Screening crystals that contain beryllium for a target effective hole mass

The task was to identify which of 8 crystals that contain beryllium has an effective hole mass of 3.167 mₑ within 0.100 mₑ. The effective hole mass was computed successively for individual candidates with mBJ in VASP 6.6.1. The crystal structures had previously been relaxed with PBE.

The minimum direct gap of each candidate, known from earlier calculations, is listed in the following table.

| candidate | structure | minimum direct gap (eV) |
|---|---|---|
| BeCd2SeS2 | P3m1 | 2.10 |
| ZnBeCd2Se4 | Pm | 2.18 |
| Be2Cd3S5 | R3m | 2.83 |
| NaBeAs | half-Heusler | 2.76 |
| MgBeO2 | P3m1 | 5.93 |
| ZnBeTeSe | P3m1 | 2.03 |
| RbBe2BO3F2 | R32 | 9.79 |
| Li2Be2GeS | P4mm | 1.40 |

Earlier results establish a tendency within crystals that contain beryllium: those with a larger minimum direct gap mostly have a larger effective hole mass. The candidates were chosen with this in mind.

The first candidate, Li2Be2GeS, gives an effective hole mass of 0.489 mₑ. To raise the result, we selected a crystal with a larger minimum direct gap: MgBeO2, at 5.93 eV. Its calculation yields 3.229 mₑ. This crystal thus satisfies the target of 3.167 mₑ within the tolerance and is the one sought.